The question was at which pressure the volume per atom of Sr2FeI6 (Fm-3m) would be 31.6 Å³, with a tolerance of 0.2 Å³. It was answered by runs with LDA in VASP 6.6.1. At no setting other than 0, 2, 4 and 6 GPa was a run possible.

Starting at 2 GPa, the calculation returned 30.0 Å³.

The result up to this point was too low. Because pressure lowers the volume per atom, the setting was changed to 0 GPa. This gave 31.6 Å³.

This met the tolerance, and the search stopped after two runs.